This search goes through 10 films with (100) faces, one at a time, until one shows an ionisation energy of 8.1 eV within 0.1 eV. Method: PBE in CP2K 2026.2. Relaxation was done separately, with r2SCAN, ahead of these calculations.

Earlier calculations give the band gap of every candidate:

```
candidate       crystal structure             film  band gap (eV)
ZrO2(100)                P4_2/nmc            5.4 Å          2.624
CsAuO(100)                   Cmcm            5.8 Å          1.364
Al2O3(100)                   C2/m           11.6 Å          4.585
Hg3Te2Se(100)               I-4m2            4.5 Å          1.049
GaInSb2(100)               Pmn2_1            6.7 Å          0.333
Si2Ge3Sn(100)               I-4m2  4.1 Å, H-capped          1.473
HfSiO4(100)               P-42_1m            4.5 Å          5.169
BaClF(100)                 P4/nmm            8.7 Å          5.123
Mg4Zn3O7(100)                C2/m            9.5 Å          1.608
NbSi2BiO8(100)              I-4m2            6.8 Å          2.247
```

Earlier results for films with (100) faces show that those with a larger band gap mostly have a higher ionisation energy. This guides the choice.

The search begins with CsAuO(100), whose ionisation energy is 2.7 eV.

Since the value is too low, HfSiO4(100) is tried next for its larger band gap of 5.169 eV. It gives 8.1 eV.

Found after two runs: this crystal is within the tolerance of the target value.